The goal is a volume per atom of 13.138 Å³, within 0.300 Å³, found among 11 crystals that contain strontium. The volume per atom of each candidate is calculated in turn with HISS in the unnamed code. The table below gives the mean atomic mass of each candidate, which is known beforehand.

```
candidate          structure  mean atomic mass (u)
BaSrHf2O6               Imm2                  67.8
Sr2SiO4               I4/mmm                  38.2
BaSrZr2O6               Imm2                  50.3
BaSr3O4                Pm-3m                  58.0
SrGeO3      cubic perovskite                  41.6
SrRu2O6                P-31m                  42.9
BaSrPb2O6               Imm2                  73.5
Sr2NiCuP2              P-6m2                  59.9
BaSrCo4O6               C2/m                  46.4
Sr2NiCuSb2             P-6m2                  90.2
SrCuO2                P4/mmm                  45.8
```

The choice is guided by earlier results for crystals that contain strontium. There, crystals with a higher mean atomic mass mostly had a larger volume per atom.

1. The first candidate is BaSrZr2O6. Its volume per atom comes out at 14.177 Å³.
2. Since the result is too high, we turn to BaSrCo4O6, which has a lower mean atomic mass (46.4 u). It gives 13.851 Å³.
3. That is too high, so next is a crystal with a lower mean atomic mass. This is SrRu2O6, at 42.9 u, and it gives 13.313 Å³.

This is the crystal we were looking for, so the search stops here.